Matching a wanted density with one of the crystals of two elements

The task: among 14 crystals of two elements, find one with a density of 22.2 g/cm³, within 0.5 g/cm³. Each candidate takes a PBEsol calculation in ABINIT 10.8.3, run one after another.

Here are the candidates with their known mean atomic mass:

```
candidate	structure	mean atomic mass (u)
Ti2Sn	P6_3/mmc	71
TiAs	NiAs type	61
Mo2C	P-3m1	68
AlAu	CsCl type	112
BaH2	P6_3/mmc	46
PtMo	WC type	146
TiSe2	CdI2 type	69
PtIr	R-3m	194
CsBr	CsCl type	106
InPd	CsCl type	111
IrSn2	fluorite	143
CoP	rock salt	45
NbRh	P4/mmm	98
TiSi2	Cmcm	35
```

Earlier results for crystals of two elements show that those with a higher mean atomic mass mostly have a higher density. We use this to guide the choice.

1. The first candidate is InPd, with a density of 10.7 g/cm³.
2. This lies below the target. A crystal with a higher mean atomic mass comes next, namely PtIr (194 u), and the result is 22.0 g/cm³.

That meets the target: PtIr gives 22.0 g/cm³. The search took two runs.